### Tuning the electron affinity of SnSe (single layer) by biaxial strain in its plane

Question: at which biaxial strain in its plane does the electron affinity of SnSe (single layer) reach 3.499 eV, within 0.007 eV? Calculations with PBE in GPAW are used to answer it. Runs are available only at 0, +0.75, +1.5 and +2.25 %.

Run 1 was made at 0 % and gave 3.422 eV. Run one was made at the end of the range and returned too low a value. That leaves settings on one side only. +0.75 % comes next and gives 3.438 eV. Not far enough yet. At +1.5 %, one step further, the result is 3.477 eV. On a linear estimate the target lies at about +1.92 %. Running at the nearest available setting, +2.25 %, yields 3.514 eV. Since the results for +1.5 % and +2.25 % enclose the target of 3.499 eV and both lie outside the tolerance, no available setting works. Of the two, +2.25 % is closer, giving 3.514 eV. A straight line between them meets the target near +1.95 %.